## Finding the biaxial strain in the (001) plane that gives SnO2 (rutile) a target volume per atom

Using LDA in SIESTA, we looked for the biaxial strain in the (001) plane at which the volume per atom of SnO2 (rutile) equals 12.268 Å³ to within 0.010 Å³. Runs are only possible at the following settings: 0, +0.5, +1 and +1.5 %.

Starting from 0 %, the result is 12.190 Å³.

Our current value is too low. Physics points the way here: stretching a crystal usually gives it more volume. Following that, we moved to +0.5 % and obtained 12.268 Å³.

This meets the tolerance, and the search is finished.